### In search of the right strain along [010] under uniaxial stress: the minimum direct gap of BiSCl (Pnma)

At which strain along [010] under uniaxial stress does the minimum direct gap of BiSCl (Pnma) come to 1.866 eV, within 0.010 eV? I tried to answer this with PBEsol+D3(BJ) calculations in VASP. The atomic positions and cells had been relaxed with PBE+D3(BJ) before I ran these calculations. Only the following settings could be computed: -4.5, -3, -1.5 and 0 %.

I began with 0 %, which gives 1.805 eV.

Because I had started at an extreme setting and fallen short, there was only one direction left to go. I moved to -1.5 % and obtained 1.868 eV.

Since this is within the tolerance, there was no need for another run.

Between the runs, an interpolation puts the exact value of 1.866 eV at roughly -1.45 %.